## Matching a wanted ionisation energy within sheets that contain iodine

Among 12 sheets that contain iodine, I looked for one with an ionisation energy of 6.395 eV, within 0.070 eV. I calculated the ionisation energy with PBE in GPAW 26.7.0, one candidate at a time.

Here are the candidates with their band gap, as found in earlier calculations:

| candidate | band gap (eV) |
|---|---|
| MgSnI4Br2 | 1.3 |
| InI3 | 1.9 |
| MgCdI4 | 2.3 |
| In2ICl | 2.0 |
| SnPbI4 | 2.1 |
| SnI2 | 2.0 |
| YI3 | 3.1 |
| GaI3 | 1.4 |
| MnI2 | 1.2 |
| Cd2PI | 0.6 |
| LuBiI6 | 3.0 |
| ZnHgI4 | 2.1 |

The choice of candidates follows earlier results for sheets that contain iodine: there, those whose band gap is larger mostly have an ionisation energy that is higher as well. First I calculated SnPbI4 and got 6.074 eV. Too low. I picked MgCdI4 next, with a larger band gap of 2.3 eV, and obtained 6.376 eV. That matches the target of 6.395 eV within the tolerance, which makes this crystal the one sought. The search took two runs.